Target maximum zone-centre phonon frequency without LO shift of Li3P (P6_3/mmc) and the biaxial strain in the (0001) plane that yields it

For Li3P (P6_3/mmc), we vary the biaxial strain in the (0001) plane until the maximum zone-centre phonon frequency without LO shift matches 476.96 cm⁻¹ within 0.30 cm⁻¹. All runs use PET-OMat-S in UPET. The available settings are limited to -2, -1, 0, +1 and +2 %.

We start at 0 % and obtain 478.74 cm⁻¹. Since one run alone does not reveal the direction and the value is too high, we try +1 % next and obtain 477.67 cm⁻¹. A linear estimate from the last two runs places the target near +1.7 %. We run the closest available setting, +2 %, and obtain 476.82 cm⁻¹. This value is within the tolerance, which ends the search.